Which of 13 films with (001) faces has an ionisation energy of 4.700 eV, within 0.100 eV? The ionisation energy is calculated with PBEsol in CP2K 2026.2 for one candidate at a time. Before these calculations, all structures were relaxed with r2SCAN. Earlier calculations give the band gap of each candidate, listed in the following table.

```
candidate	crystal structure	film	band gap (eV)
SiGe2(001)	C2/c	9.7 Å, H-capped	0.90
LuAgSe2(001)	P2_12_12_1	20.1 Å	1.21
CaMoO4(001)	I4_1/a	8.5 Å	3.32
BaTeO3(001)	P2_1/m	20.3 Å	2.61
NbAlO4(001)	C2/m	12.3 Å	3.22
BaCuO2(001)	Cmcm	4.0 Å	0.55
ZnSi2SnO6(001)	C2/c	5.1 Å	3.99
Hf2N2O(001)	C2/c	9.6 Å	0.78
OsS2(001)	Pa-3	5.6 Å	0.66
RuS2(001)	Pa-3	8.4 Å	0.77
SiO2(001)	C2/c	3.4 Å	4.78
BiPO4(001)	Cmcm	3.6 Å	3.11
NbNiO4(001)	P2/c	9.9 Å	0.26
```

Within films with (001) faces, earlier results link a larger band gap to a higher ionisation energy in most cases. The candidates are chosen accordingly.

The calculation for RuS2(001), taken first, yields 5.104 eV. The result lies above the target. The search therefore moves to BaCuO2(001), whose band gap is smaller at 0.55 eV, and obtains 3.849 eV. The result lies below the target. The search therefore moves to OsS2(001), whose band gap is larger at 0.66 eV, and obtains 4.724 eV. This crystal fulfils the condition, which concludes the search.